The aim was to find which of 12 crystals of space group Pm that contain silicon has a density of 11.8 g/cm³, within 0.2 g/cm³. Candidates were calculated one after another using SevenNet-l3i5 in SevenNet 0.13.0. The following table lists the mean atomic mass, which is known for every candidate.

| candidate | mean atomic mass (u) |
|---|---|
| Si8Ge3C5 | 31.4 |
| Pd4SiGe3 | 84.0 |
| Ta2W2Si7Ge | 83.2 |
| SiGeSnN4 | 39.4 |
| ZrHf3Si2Ge2 | 103.5 |
| NiPt4WMoSi5 | 104.9 |
| PdPt2RuSi4 | 88.7 |
| Si3Ge2CN8 | 25.3 |
| Si2GeSnO8 | 31.3 |
| HfTi2WSi4 | 71.3 |
| TiV3Co4Si4 | 45.7 |
| Si3C | 24.1 |

Among crystals of space group Pm that contain silicon, a higher mean atomic mass mostly goes with a higher density, according to earlier results. We use this to guide the search.

We started with Si2GeSnO8, which gave 5.5 g/cm³. The last result fell short of the target. We therefore moved to a higher mean atomic mass and calculated ZrHf3Si2Ge2 (103.5 u), obtaining 9.5 g/cm³. To raise the result, the next candidate needed a higher mean atomic mass. NiPt4WMoSi5, with 104.9 u, gave 11.7 g/cm³. It is therefore the crystal that was looked for. The search required three runs.